Searching crystals of space group C222 for a given mean nearest-neighbour distance

This section searches 8 crystals of space group C222 for a mean nearest-neighbour distance of 2.72 Å, with a tolerance of 0.03 Å. The calculations use SevenNet-l3i5 in SevenNet and proceed candidate by candidate. The mean atomic mass of every candidate is already known. The table lists it.

| candidate | mean atomic mass (u) |
|---|---|
| Hf2GeO6 | 58.40 |
| CoAuSn8 | 120.56 |
| Ti2GeO6 | 29.37 |
| ZrTa2Si6 | 69.07 |
| YCo2Ni2B | 55.83 |
| AgAuSn8 | 125.45 |
| Zr2GeO6 | 39.01 |
| Ti3VSi8 | 34.94 |

Earlier results for crystals of space group C222 show that those with a higher mean atomic mass mostly have a larger mean nearest-neighbour distance. This trend guides the choice of the next candidate.

The search starts with ZrTa2Si6. The result is 2.59 Å.

This is too low, so a crystal with a higher mean atomic mass comes next. It is CoAuSn8, with a mean atomic mass of 120.56 u, and it gives 2.71 Å.

The result falls within the tolerance around the target. This crystal is therefore the one looked for, found after two runs.